Our goal is a formation energy of -1.25 eV/atom, within 0.10 eV/atom, among 10 crystals that contain niobium. We run PBE in Quantum ESPRESSO on one candidate at a time.

The table below lists the mean atomic mass of each candidate, which is already known.

| candidate | structure | mean atomic mass (u) |
|---|---|---|
| Nb2V3Mo3 | Pmm2 | 78 |
| TaNb4N5 | R-3m | 62 |
| Ti5Nb | Cm | 55 |
| NbWMo2 | Heusler | 117 |
| HfTaNbN3 | Imm2 | 82 |
| Li2NbAsO6 | R3 | 28 |
| NbSb2O7F | Cmmm | 42 |
| Li2NbOF5 | P3_1 | 24 |
| TaNbO5 | Pmn2_1 | 51 |
| Ta2NbMoC4 | Cmm2 | 75 |

For crystals that contain niobium, earlier results suggest that the mean atomic mass and the formation energy rise together: a higher mean atomic mass mostly means a higher formation energy. The choice of candidate follows this rule.

First we calculate TaNbO5 and get -2.75 eV/atom. That is too low, so we move to a crystal with a higher mean atomic mass: HfTaNbN3, at 82 u. It gives -1.23 eV/atom. That matches the target within the tolerance, and the search ends with this crystal.